# Minimum direct gap among crystals that contain gallium

Among 13 crystals that contain gallium, one is sought whose minimum direct gap equals 0.584 eV to within 0.100 eV. Candidates are calculated in turn with PBEsol, using Quantum ESPRESSO. The crystal structures had previously been relaxed with PBE, and these calculations were made on the relaxed structures. The candidates, together with their known mean atomic mass, are as follows:

```
candidate    structure  mean atomic mass (u)
Al3Ga2As5        I-4m2                    60
ScGaInN3         P-3m1                    45
Al2Ga4As3P3       P3m1                    54
ScAl2GaN4           Cm                    28
AlGa5As6          P3m1                    69
ScGaN2             R3m                    36
Ga2In3P5         I-4m2                    64
GaInN2          Pmc2_1                    53
Al5Ga2As5P2        R3m                    51
Al3GaIn2N6          Cm                    39
LaYGa2O6        P4/mmm                    46
Al2GaInO6        P-3m1                    33
AlGaIn2N4           Pm                    48
```

Within crystals that contain gallium, earlier calculations show that a smaller minimum direct gap mostly accompanies a higher mean atomic mass. Candidates are chosen with this in mind. The first calculation concerns ScGaN2, and the result is 2.104 eV. A higher mean atomic mass is called for, as the last value was too high. For Al2Ga4As3P3, with a mean atomic mass of 54 u, the calculation gives 0.743 eV. This is too high, so a crystal with a higher mean atomic mass is taken next: Al3Ga2As5, whose mean atomic mass is 60 u. It gives 0.907 eV. Against the expected tendency, Al3Ga2As5 lies further from the target. Evidently the mean atomic mass does not determine the result alone. The search proceeds. As the result exceeds the target, the next candidate should have a higher mean atomic mass. Ga2In3P5, with 64 u, gives 0.607 eV. This value agrees with the target of 0.584 eV within the tolerance, so this crystal is the one sought.